Here we search for the biaxial strain in the (001) plane that gives PdSeS (Pca2_1) a density of 5.929 g/cm³, within 0.004 g/cm³. Each run is a calculation with rev-vdW-DF2 in VASP. Only the settings -2, -1, 0, +1 and +2 % can be used for the runs, so we have to pick from this list.

The calculation at 0 % comes first and gives 5.963 g/cm³. Too high. To see which way the value moves, we need a second run, this time at -1 %. It gives 5.927 g/cm³. That is close enough to the target of 5.929 g/cm³, so the search stops here after two runs.